## Control of the density of Zr2HfTaSe8 (P2/m) by way of the strain along [100] under uniaxial stress

The task is to determine the strain along [100] under uniaxial stress that brings the density of Zr2HfTaSe8 (P2/m) to 6.71 g/cm³ ± 0.01 g/cm³, by calculations with rev-vdW-DF2 in VASP 6.6.1. Results can be obtained at 0, +0.8, +1.6 and +2.4 %, but not at intermediate settings.

The first run, at 0 %, gives 6.75 g/cm³.

The current result is too high, and stretching a crystal usually lowers its density. This points to +0.8 % as the next setting. The run there gives 6.71 g/cm³.

This is within the tolerance, and the search ends.